Goal: a density of 2.140 g/cm³, within 0.200 g/cm³, among 14 crystals that contain chlorine. Method MACE-MPA-0, program MACE 0.3.16, one crystal per run.

Known mean atomic mass for all candidates:

\begin{tabular}{lrr}
\hline
candidate & structure & mean atomic mass (u) \\
\hline
CsCdCl3 & cubic perovskite & 70.3 \\
PbICl & half-Heusler & 123.2 \\
DyBi2ClO4 & P4/mmm & 85.0 \\
La10Sn6ICl & P-31m & 125.8 \\
K2Na2H3Cl & I4/mmm & 20.3 \\
La2Te2BrCl & Pmc2\_1 & 108.1 \\
RbVCl3 & P6\_3/mmc & 48.6 \\
Li6S2ICl & P4/mmm & 26.8 \\
Y2PBr2Cl & P4/mmm & 67.3 \\
InTl2AuCl6 & P-3m1 & 93.3 \\
Cs2BaPbCl6 & P4/mmm & 82.3 \\
BaBrCl & P4/nmm & 84.2 \\
K2CuSbCl6 & Fm-3m & 47.6 \\
Li4ClF3 & Pm-3m & 15.0 \\
\hline
\end{tabular}

Previous results for crystals that contain chlorine: higher mean atomic mass, mostly higher density. Used to order the candidates.

1. Began with BaBrCl, which gives 4.112 g/cm³.
2. Above target, so lower mean atomic mass next: K2CuSbCl6, mean atomic mass 47.6 u, gives 2.819 g/cm³.
3. Estimate by straight line: mean atomic mass ≈ 28.4 u. Next Li6S2ICl (26.8 u): 2.171 g/cm³.

Accepted as the crystal looked for. Total: three runs.